Among 10 crystals of space group Imma, one with a Debye temperature of 257.02 K, within 6.00 K, was sought. Each candidate was calculated in turn with PET-MAD-S 1.6 in UPET.

Earlier calculations had already given the mean nearest-neighbour distance of every candidate. These values are listed below.

```
candidate  mean nearest-neighbour distance (Å)
HfTiSe4                                 2.5924
Pb2SeS                                  3.0231
ZnCuAu                                  2.5890
PtSnS4                                  2.4307
PtSnSe4                                 2.5577
PtSnTe4                                 2.7515
ZrHfIn2N4                               2.2793
HfSnTe2S2                               2.6566
ZrAlAu                                  2.7908
MgCuHg                                  2.7010
```

The choice was guided by earlier results for crystals of space group Imma, in which a larger mean nearest-neighbour distance mostly went with a lower Debye temperature.

For HfSnTe2S2, the first candidate, the Debye temperature came out as 197.97 K. Too low, so the search moved to a smaller mean nearest-neighbour distance, choosing PtSnSe4 at 2.5577 Å. It gave 208.68 K. The result was too low. Next came PtSnS4, with a smaller mean nearest-neighbour distance of 2.4307 Å, which gave 271.30 K. No untried candidate was found with a mean nearest-neighbour distance between 2.4307 Å and 2.5577 Å, the range in which the results and the search rule placed the wanted crystal. The nearest value recorded was 271.30 K, for PtSnS4. The search was closed at that point.